# Search over biaxial strain in the (001) plane for a target minimum direct gap of Si9Ge (I-4)

I wanted to know at which biaxial strain in the (001) plane the minimum direct gap of Si9Ge (I-4) reaches 1.21 eV, within 0.02 eV. I answered this with calculations using PBE in SIESTA. The crystal structures come from an earlier relaxation with PBEsol. My runs can be set up at -2.4, -1.6, -0.8 and 0 % and nowhere else.

A first calculation at 0 % gives 1.25 eV. My first run used a setting at one end of the range, and its value came out too high. That leaves only the settings on one side, so I ran −0.8 % next. It gives 1.14 eV. The search ends here without a match. −0.8 % and 0 % are neighbours among the available settings, and 1.21 eV lies between their results. Neither result is within the tolerance. Of the two, 0 % comes closest with 1.25 eV. A linear interpolation places the target at about −0.29 %.